### Matching a wanted refractive index within crystals of two elements

This section looks for a refractive index of 2.237, within 0.060, among 11 crystals of two elements. We compute the refractive index of each candidate separately, with r2SCAN in the unnamed code. Earlier calculations give the band gap of each candidate. The table lists these values.

```
candidate	band gap (eV)
GaP (wurtzite)	1.74
SrF2 (P-62m)	7.70
BSb (zinc blende)	0.86
RbH (rock salt)	3.32
HgF2 (fluorite)	1.50
HfO2 (I4_1/amd)	5.03
MgH2 (Pbcn)	4.29
La2O3 (Ia-3)	3.88
AgCl (Cmcm)	1.01
ZrO2 (Pbca)	4.37
AcI3 (P6_3/m)	3.32
```

For crystals of two elements, a larger band gap mostly goes with a lower refractive index. The search uses this trend to pick candidates.

We start with BSb. The calculated refractive index is 3.289. This lies above the target. We therefore try HfO2, whose band gap is larger, at 5.03 eV. Its result is 1.968. A linear estimate from the last two results points to a band gap near 4.18 eV. The closest remaining candidate is MgH2 (4.29 eV). Its result is 1.926. This result goes the wrong way. By the rule of thumb, MgH2 should have come closer. Clearly the band gap is not the only factor. The search continues. Since the result is too low, RbH comes next. Its band gap of 3.32 eV is smaller. The calculation gives 1.624. The calculation for RbH moved away from the target. So the rule based on the band gap does not always hold. The search proceeds. Since the result is too low, AgCl comes next. Its band gap of 1.01 eV is smaller. The calculation gives 2.204. The crystal matches the target within the tolerance. The search ends.